## Using the biaxial strain in the (001) plane to reach a given in-plane stress for SrRuO3 (I4/mcm)

We look for the biaxial strain in the (001) plane that brings the in-plane stress of SrRuO3 (I4/mcm) to 4.575 GPa, with a tolerance of 0.500 GPa, using PBEsol calculations in Quantum ESPRESSO. The runs are restricted to -1.6, -0.8, +0.8 and +1.6 %, and no other settings can be used.

The first calculation is made at -1.6 % and gives -4.992 GPa.
At this stage the value is too low. We know that more stretching needs more tensile stress, so we move to +0.8 % and obtain 2.398 GPa.
From a straight line through the two most recent points, the target lies near +1.51 %. At +1.6 %, the nearest available setting, the result is 4.412 GPa.
As this falls within the tolerance, we stop the search, having made three runs in total.